### Effect of pressure on the mean nearest-neighbour distance of YAgO3 (P6_3cm)

This section determines, by PBE calculations in VASP, the pressure for which the mean nearest-neighbour distance of YAgO3 (P6_3cm) is 2.0713 Å, within 0.0030 Å. The setting can take only the values 0, 4, 8 and 16 GPa, and no others are available for calculation.

A first calculation at 0 GPa gives a value of 2.1063 Å.

At this stage the result was too high. It is known that pressure usually brings the atoms closer together. Accordingly, the search moved to 8 GPa, where the calculated value was 2.0730 Å.

This satisfies the tolerance. In total the search comprised two runs.